### Screening of crystals of space group I-42m for a target mean nearest-neighbour distance

Which of 14 crystals of space group I-42m has a mean nearest-neighbour distance of 2.584 Å, within 0.030 Å? Candidates are calculated one after another with PET-OMAD-S, run in UPET. For guidance, the already known mean atomic mass of every candidate is tabulated below.

| candidate | mean atomic mass (u) |
|---|---|
| Mo3P | 79.7 |
| SrTi2PbO6 | 48.7 |
| BaSrPb2S6 | 83.2 |
| La2MoO6 | 52.2 |
| LaYAl2O6 | 37.8 |
| AlGa2InP4 | 50.6 |
| CdAg2GeSe4 | 89.6 |
| ScZn2CuSe4 | 69.4 |
| Si3Ge4Sn | 61.7 |
| Zn2InAuSe4 | 94.8 |
| CsAg2SbTe4 | 122.6 |
| CdAg2SiSe4 | 84.0 |
| Na2CdSnTe4 | 98.4 |
| Si5Sn3 | 62.1 |

Previous results for crystals of space group I-42m indicate that a higher mean atomic mass mostly comes with a larger mean nearest-neighbour distance. Candidates were chosen with this in mind.

The first candidate is Na2CdSnTe4, with a mean nearest-neighbour distance of 2.955 Å.

The value lies above the target. A lower mean atomic mass is therefore sought, and Si5Sn3, at 62.1 u, gives 2.593 Å.

The target of 2.584 Å is met by this crystal. The search is complete after two runs.